This record follows a search through 15 crystals that contain iron for a Debye temperature of 348 K, within 10 K. Each candidate is calculated in turn with PET-OMat-S, using UPET 0.3.1.

The mean atomic mass of each candidate is already known and is listed below.

```
candidate          mean atomic mass (u)
FeNiB (Ima2)                       41.8
Zr2FePd3 (R-3m)                    92.9
FeRuSb2O6 (R3)                     49.6
Fe2CoPd (Pmma)                     69.3
FeRuSi4 (P4/mmm)                   44.9
MnFe2Ni3 (P2/m)                    57.1
ZrFe6Si6 (P6/mmm)                  45.8
FeCoPd2 (P2/m)                     81.9
Ba2FeTeO6 (Fm-3m)                  55.4
VFe (CsCl type)                    53.4
MnFe2Co (Cmmm)                     56.4
Mn7FeNi8 (Fmmm)                    56.9
Fe2Co5Ni (P4/mmm)                  58.1
FeNiPt2 (Pmmm)                    126.2
Ti2VFe3 (P-3m1)                    52.4
```

Among crystals that contain iron, a higher mean atomic mass has mostly gone with a lower Debye temperature in earlier results. We use this to pick the next candidate.

Starting with MnFe2Ni3, we obtain 417 K. The result lies above the target, so the search moves to a higher mean atomic mass. Fe2CoPd, at 69.3 u, gives 349 K. This crystal is the one the search was for. It took two runs to find it.